The aim is to find which of 14 crystals of space group Cm has a formation energy of -1.0550 eV/atom, to within 0.0500 eV/atom. The formation energy is calculated with PBE+D3(BJ) in GPAW, one candidate at a time.

Values of the volume per atom for all candidates, obtained in earlier calculations, are collected in the table below.

| candidate | volume per atom (Å³) |
|---|---|
| TaNbPdSe6 | 21.2 |
| Ga6SeS5 | 22.3 |
| AlInSe3 | 23.9 |
| ZrHfTaS6 | 20.4 |
| Ga3Se2S | 23.6 |
| ZrSnSe2S2 | 23.8 |
| NbW2S6 | 17.6 |
| GaInTeSe | 29.4 |
| Sn2Se3S | 24.7 |
| NbWSn2S8 | 20.4 |
| Bi3SbTe3S3 | 29.2 |
| WMoS4 | 17.3 |
| NbMoO4 | 11.8 |
| Bi4AsTeSe3Br | 29.5 |

Earlier results for crystals of space group Cm show that those with a larger volume per atom mostly have a higher formation energy. This trend, which holds for crystals of space group Cm, guides the choice of candidates.

Beginning with Sn2Se3S, the result is -0.4143 eV/atom. Too high, so the search moves to a smaller volume per atom. NbW2S6, at 17.6 Å³, yields -1.0404 eV/atom. The search therefore ends here, after two runs, with this crystal as the answer.